Consider ZnO (wurtzite). Calculations with PBEsol in the unnamed plane-wave code are used to find the share of Zn replaced by Cd at which its density equals 6.65 g/cm³, to within 0.03 g/cm³. Only the settings 0, 33.3, 50, 83.3 and 100 % are open to calculation, so the search proceeds over this list alone.

At 0 %, the starting point, the result is 5.74 g/cm³.
With the first setting taken from one end of the range, the value it gives is too low, and so the search can only continue in one direction. Moving on to 50 %, we obtain 6.34 g/cm³.
A linear estimate from the last two points puts the target at roughly 76 %, so the next run is at 83.3 %, the nearest setting we can use. It yields 6.55 g/cm³.
Drawing a straight line through the last two results, we expect the target near 99 %. We therefore run at 100 %, the closest setting available, and obtain 6.63 g/cm³.
The result is within the tolerance of the target, so we stop here, having made four runs.